### Matching a wanted work function within films with (111) faces

PBE calculations in the unnamed code, one candidate at a time, are used to find which of 13 films with (111) faces has a work function of 4.198 eV to within 0.060 eV. From earlier calculations, the mean nearest-neighbour distance of each candidate is known:

| candidate | crystal structure | film | mean nearest-neighbour distance (Å) |
|---|---|---|---|
| VPt3(111) | Cu3Au type | 9.1 Å | 2.6325 |
| LiAl3(111) | Cu3Au type | 11.6 Å | 2.8288 |
| MnNi6Pt(111) | – | 8 Å, Mn at the surface | 2.5228 |
| Ta9Nb2(111) | – | 10 Å, Nb at the surface | 2.7462 |
| YPb3(111) | Cu3Au type | 8.5 Å | 3.3253 |
| In(111) | bcc | 6.6 Å | 3.2088 |
| Ga2Fe3Ni3(111) | – | 8 Å, Ni at the surface | 2.4980 |
| Pd(111) | fcc | 15.9 Å | 2.7847 |
| W(111) | bcc | 15.6 Å | 2.6579 |
| PdSe2(111) | Pa-3 | 11.0 Å | 2.5293 |
| In3Sn(111) | – | 9 Å, Sn at the surface | 3.1305 |
| LaPd3(111) | Cu3Au type | 9.8 Å | 2.9068 |
| MnPt3(111) | Cu3Au type | 11.3 Å | 2.7453 |

In earlier results for films with (111) faces, mean nearest-neighbour distance and work function mostly move in opposite directions: a larger mean nearest-neighbour distance goes with a smaller work function. The next candidate is chosen on that basis. First candidate: In(111), work function 3.829 eV. Too low, so a crystal with a smaller mean nearest-neighbour distance is next: LaPd3(111) (mean nearest-neighbour distance 2.9068 Å). It gives 3.543 eV. The rule of thumb fails for LaPd3(111): its result moved away from the target. So mean nearest-neighbour distance is not the only factor. The search goes on. To bring the value up, W(111) is chosen for its smaller mean nearest-neighbour distance (2.6579 Å). Result: 4.195 eV. W(111) meets the target with 4.195 eV.